The task for Al5GaAs6 (Pmm2) is to find the pressure that brings its density to 4.01 g/cm³, within 0.01 g/cm³, using PBEsol calculations in VASP 6.6.1. Available settings for the runs: 0, 0.5, 1 and 2 GPa, and no others.

At 0 GPa, the first calculation returns 3.95 g/cm³. Because pressure raises the density, a value that is too low means stepping toward 1 GPa. Result: 4.01 g/cm³. That is within tolerance, so the search stops here.